Adjusting share of Ba replaced by Pb to reach a target density for BaSe (rock salt)

Using PBEsol in VASP, I search for the share of Ba replaced by Pb that gives BaSe (rock salt) a density of 8.421 g/cm³, with a tolerance of 0.200 g/cm³. The workflow only runs at a fixed set of settings, so I can choose among 0, 25, 50, 75 and 100 % and no other values.

Starting at 0 %, I get 5.112 g/cm³. Run one was made at the extreme setting and fell short of the target. With the remaining settings all on one side, 50 % came next. Its result was 6.540 g/cm³.

Still short of the target, I go further in the same direction, to 75 %, which gives 7.391 g/cm³. The change helped but not enough. Going on to 100 %, I get 8.351 g/cm³. That is within the tolerance, so the search stops here.

The following table gives the complete sequence of runs, in the order I ran them.

```
share replaced (%),density (g/cm³)
0,5.112
50,6.540
75,7.391
100,8.351
```